## Locating the pressure at which H3C4S2NO (P-1) attains a prescribed effective hole mass

For H3C4S2NO (P-1), the aim is to find the pressure at which the effective hole mass comes to 0.60 mₑ within 0.02 mₑ. Calculations with r2SCAN+D3(BJ), carried out in the unnamed plane-wave code, settle the matter. The search is confined to the settings 0, 1.5, 3 and 6 GPa, since these are the only ones at which a run can be made.

Starting at 0 GPa, one obtains 0.82 mₑ.
The search began at an end of the available settings, where the result proved too high. With every remaining option on the opposite side, the natural next step was 3 GPa, and it produced 0.51 mₑ.
Drawing a straight line through the last two points, one expects the target near 2.1 GPa. The run at 1.5 GPa, the nearest setting to this, yields 0.61 mₑ.
This lies within the tolerance, and the search ends here.